Screening crystals that contain iodine by effective electron mass

This search goes through 10 crystals that contain iodine to find one with an effective electron mass of 0.133 mₑ within 0.030 mₑ. Candidates are calculated one by one using PBE+D3 in CP2K. From earlier calculations we already know the minimum direct gap of every candidate. The values are collected here:

| candidate | structure | minimum direct gap (eV) |
|---|---|---|
| KNaAgI3 | Pmm2 | 2.25 |
| Rb3HI2 | P4/mmm | 3.28 |
| SrCaI2F2 | R-3m | 3.96 |
| TlPbI3 | cubic perovskite | 1.18 |
| CaLi4Se2I2 | P4/mmm | 2.47 |
| SrLi4Se2I2 | P4/mmm | 2.24 |
| Na3HI2 | P4/mmm | 3.36 |
| K2IBr | P4/mmm | 3.26 |
| SrPbI2F2 | R-3m | 3.10 |
| RbPbI2Br | P4/mmm | 1.14 |

For crystals that contain iodine, earlier results suggest that the minimum direct gap and the effective electron mass rise together: a larger minimum direct gap mostly means a larger effective electron mass. The choice of candidate follows this rule. First we calculate SrLi4Se2I2 and get 0.474 mₑ. That is too high, so we move to a crystal with a smaller minimum direct gap: TlPbI3, at 1.18 eV. It gives 0.145 mₑ. Its value is close enough to 0.133 mₑ, which makes it the crystal we wanted. The search took two runs.